Finding the pressure that gives Zn2TeSe (P3m1) a target mean nearest-neighbour distance

Which pressure gives Zn2TeSe (P3m1) a mean nearest-neighbour distance of 2.458 Å, within 0.005 Å? We address this with MACE-MPA-0 calculations in MACE. Calculations are available only at 0, 2, 4, 6 and 8 GPa.

We begin with 0 GPa, which gives 2.541 Å. The result to date is too high. The next step follows from the fact that pressure usually brings the atoms closer together. Setting 4 GPa gives 2.481 Å. Fitting a straight line to the last two points gives roughly 5.5 GPa. The nearest setting we can use is 6 GPa. It returns 2.457 Å. This agrees with the target within the tolerance, and the search ends.